**Searching crystals that contain manganese for a given maximum atomic spin moment**

Find, among 10 crystals that contain manganese, one with a maximum atomic spin moment of 3.64 μB within 0.07 μB. Each candidate is calculated in turn with WC in GPAW. Start from volume per atom, known for each candidate from earlier calculations.

```
candidate    structure  volume per atom (Å³)
MnNi3       Cu3Au type                10.846
MnRu         CsCl type                12.968
MnS             Cmc2_1                19.418
MnGaPt2        Heusler                14.573
Mn2AlCo4Ge      P4/mmm                11.342
TaMnN2           P-6m2                 9.646
MnGaPd2        Heusler                14.292
Mn3Ge       Cu3Au type                11.752
MnAg3       Cu3Au type                16.433
MnFe2Si        Heusler                10.670
```

Guide: in earlier results for crystals that contain manganese, the maximum atomic spin moment is mostly larger where the volume per atom is larger. Candidate 1 is MnFe2Si, which gives 2.35 μB. To bring the value up, we choose a larger volume per atom. MnAg3 has 16.433 Å³ and gives 3.93 μB. By a straight line through the last two points, the target needs a volume per atom near 15.375 Å³. MnGaPt2, with 14.573 Å³, is closest among the rest and yields 3.58 μB. Its value matches 3.64 μB within the tolerance, so this is the crystal looked for.